## Finding a crystal with a set electron affinity among films that contain gallium

Which of these 12 films that contain gallium has an electron affinity of 4.36 eV, within 0.05 eV? To answer that, the candidates were calculated one at a time with PBE in VASP.

The table below lists the band gap for each candidate, as known from earlier calculations.

```
candidate          crystal structure                    film  band gap (eV)
GaInN2(11-20)                      –  7 Å, Ga at the surface            0.8
GaAs(110)                zinc blende                  14.2 Å            0.7
Ga3SbAsP(11-20)                 P3m1                   8.2 Å            1.0
GaAlP2(11-20)                    R3m                   5.8 Å            0.6
AlGaIn2P4(11-20)                P3m1                  10.1 Å            1.5
Al4GaAs4P(11-20)                 R3m                   4.0 Å            1.9
Ga5Sb2As3(010)                    Cm                   6.3 Å            0.2
GaAlN2(010)                       Cm                   6.3 Å            2.2
Sc3GaN4(100)                  I4/mmm                   9.0 Å            0.9
Li3Al2GaO6(10-10)               P31m                   4.6 Å            2.2
GaIn2Sb2As(11-20)               P3m1                   6.7 Å            0.4
GaIn4Sb5(010)                     Cm                   9.3 Å            0.7
```

The choice is guided by earlier results for films that contain gallium: in those, a larger band gap mostly came with a smaller electron affinity. I started with Sc3GaN4(100), which gives 2.90 eV. Too low, so the next choice is a crystal whose band gap is smaller. That is Ga5Sb2As3(010), at 0.2 eV, and it comes out at 4.58 eV. A linear estimate from the last two runs gives a band gap of roughly 0.3 eV. The nearest crystal still available is GaIn2Sb2As(11-20) (0.4 eV), with a result of 4.37 eV. This is close enough to the target of 4.36 eV, so the search ends here, after three runs.